## The elastic constant C11 of crystals that contain yttrium and the choice of a candidate

Among 10 crystals that contain yttrium, one with an elastic constant C11 of 54 GPa to within 10 GPa is sought. Each candidate in turn is calculated with r2SCAN in GPAW. For each candidate the formation energy is already known from earlier work of this kind and appears in the table that follows.

| candidate | structure | formation energy (eV/atom) |
|---|---|---|
| YGa3 | Cu3Au type | −0.5680 |
| YP | rock salt | −1.9070 |
| YS | rock salt | −2.3102 |
| Y3TlC | Pm-3m | −0.6973 |
| YB6 | Pm-3m | −0.4683 |
| YIn3 | Cu3Au type | −0.5537 |
| YN | rock salt | −1.9862 |
| YAl3 | Cu3Au type | −0.4533 |
| YPb3 | Cu3Au type | −0.4028 |
| YTe | rock salt | −1.5392 |

The choice of candidates rests on earlier results for crystals that contain yttrium: in these, a higher formation energy usually comes with a lower elastic constant C11. YP is taken first, with a result of 209 GPa. The value exceeds the target, so the search moves to a higher formation energy, taking Y3TlC (−0.6973 eV/atom). Its result is 186 GPa. Since the value is too high, YPb3 is chosen next for its higher formation energy of −0.4028 eV/atom. It yields 60 GPa. With this result the search is complete after three runs, and this crystal is the one sought.